What strain along [110] under uniaxial stress gives TiNbPb2O6 (P4/mmm) the volume per atom we want?

We want the strain along [110] under uniaxial stress at which TiNbPb2O6 (P4/mmm) has a volume per atom of 13.19 Å³, to within 0.01 Å³, and we find it with PBE calculations in VASP. The possible settings are 0, +1, +2 and +3 %. Runs at other values are not an option.

The search opens at 0 %, with a result of 13.09 Å³. Physics gives a clear hint here, since stretching a crystal usually gives it more volume. As the value so far is too low, the next step is +1 %, which yields 13.13 Å³. The value is heading toward the target but falls short, so we push on to +2 %, which gives 13.17 Å³. This is closer, but not there yet. The next run goes further, to +3 %, and gives 13.22 Å³. Neither +2 % nor +3 % works. These neighbouring settings give results on either side of the target of 13.19 Å³, but both fall outside the tolerance. The best we can do is +2 %, which gives 13.17 Å³, while a straight line between the two results crosses the target at about +2.4 %.

Here is the full list of runs, set out in the order in which they were made.

```
strain (%)  volume per atom (Å³)
0                          13.09
1                          13.13
2                          13.17
3                          13.22
```